The target is a maximum zone-centre phonon frequency without LO shift of 1079.9 cm⁻¹ ± 3.0 cm⁻¹ for SiO2 (I-42d). The pressure is varied and each setting is evaluated with PBEsol in VASP. Calculations are available only at the following settings: 0, 2, 4 and 8 GPa.

At 0 GPa, the initial calculation yields 1109.8 cm⁻¹. With the first result, obtained at the end of the range, exceeding the target, the remaining candidates all lie on one side. 2 GPa follows and yields 1080.5 cm⁻¹. This meets the target of 1079.9 cm⁻¹ within tolerance, and the search stops.